At which share of As replaced by Sb does the volume per atom of AlAs (zinc blende) reach 24.580 Å³, within 0.300 Å³? Calculations with PET-OMAD-S in UPET answer this. Settings other than 0, 25, 50, 75 and 100 % are not available.

Starting at 50 % gives 25.905 Å³. This is too high, and one run does not show which way to go, so a second run follows at 100 %. It gives 29.152 Å³.

A linear estimate from the last two runs puts the target near 30 %. The closest setting available is 25 %, which gives 24.384 Å³. The target 24.580 Å³ is met within the tolerance, which ends the search after three runs.